Which of 13 crystals of space group Fd-3m has a formation energy of −1.127 eV/atom, within 0.060 eV/atom? To answer this, the formation energy is calculated for one candidate at a time with PBE in VASP 6.6.1. Known from earlier calculations, the mean nearest-neighbour distance of the candidates is as follows.

| candidate | mean nearest-neighbour distance (Å) |
|---|---|
| LiPb | 3.22 |
| RbOs2S6 | 2.48 |
| Ge3Sb4 | 2.75 |
| LiNiO2 | 2.01 |
| SrSnSe2 | 3.10 |
| Ti2C | 2.11 |
| Pb2As2O7 | 2.05 |
| Co3Se4 | 2.30 |
| Pb2Sb2O7 | 2.13 |
| Sn3As4 | 2.75 |
| Ni3S4 | 2.22 |
| FeO2 | 1.90 |
| CsSb2Se6 | 2.83 |

For crystals of space group Fd-3m, earlier results indicate that the formation energy is mostly higher where the mean nearest-neighbour distance is larger. This trend guides the choice. The search starts with Sn3As4, whose formation energy is found to be 0.128 eV/atom. Because the last result is too high, FeO2 is chosen next for its smaller mean nearest-neighbour distance, 1.90 Å. It yields −1.123 eV/atom. With this value inside the tolerance, the search is complete after two runs.